Among 8 crystals that contain copper, one with a maximum zone-centre phonon frequency without LO shift of 254 cm⁻¹ within 10 cm⁻¹ is sought. Candidates are calculated one after the other with r2SCAN using the unnamed code.

The table below gives the mean atomic mass of the candidates, known before the search begins.

```
candidate,structure,mean atomic mass (u)
Cu2ZnSnS4,I-42m,54.93
TlCu2BSe4,I-4,82.27
BaCu3O4,Cmmm,49.00
CuPtIrRu,P4mm,137.98
ZnGaCuSe3,Cm,72.59
Al2CuAu,P3m1,78.62
BaCu2As2,I4/mmm,82.85
CuPt2,I4/mmm,151.24
```

Among crystals that contain copper, a higher mean atomic mass has generally been found to accompany a lower maximum zone-centre phonon frequency without LO shift in earlier results. The selection of candidates is guided accordingly. Starting with BaCu3O4, the calculated maximum zone-centre phonon frequency without LO shift is 593 cm⁻¹. Since the result exceeds the target, the next candidate is chosen with a higher mean atomic mass. This is CuPtIrRu, with a mean atomic mass of 137.98 u, and its calculation yields 253 cm⁻¹. With this result, the crystal sought has been found, the target of 254 cm⁻¹ having been met after two runs.